The question is at which pressure the density of SrHfCu2Sb4 (P4mm) comes to 8.16 g/cm³ to within 0.03 g/cm³. It is answered by calculations with PBE in CP2K 2026.2. The protocol allows calculations at 0, 2, 4 and 6 GPa and at no intermediate or further settings.

The first run is made at 0 GPa and gives 7.68 g/cm³. The current result is too low. It is known that pressure raises the density, so the search moves to 4 GPa, where the value is 8.16 g/cm³. With this result inside the tolerance, the search is concluded.